## Adjusting share of Al replaced by Ga to reach a target band gap for AlN (rock salt)

This search looks for the share of Al replaced by Ga at which the band gap of AlN (rock salt) equals 1.855 eV within 0.200 eV. Each run is a PBEsol calculation in VASP 6.6.1. Runs are possible at 0, 25, 50, 75 and 100 %, and at no settings outside this list.

The first run, at 50 %, gives 1.048 eV. That is too low, and one run does not tell me which way to go, so I make a second run at 100 %. It gives 0.520 eV. The direction was wrong, so the next run is at 0 %, on the other side. It yields 4.545 eV. The target is between what 0 % and 50 % gave, so I go to 25 % in between and get 1.788 eV. That is within the tolerance, so the search stops here. Between the runs, the value would pass exactly 1.855 eV near 24.4 %.